The task for Lu2Si2O7 (C2/m) is to find the pressure that brings its electronic permittivity to 3.43, within 0.01, using PBEsol calculations in the unnamed code. Of all possible settings, only 0, 4, 8, 12 and 16 GPa can be used in a run.

A first run is made at 12 GPa and gives 3.39.

The value lies below the target. Since one run cannot tell which direction helps, a second is made at 16 GPa, with 3.43.

That is within tolerance, so the search stops here.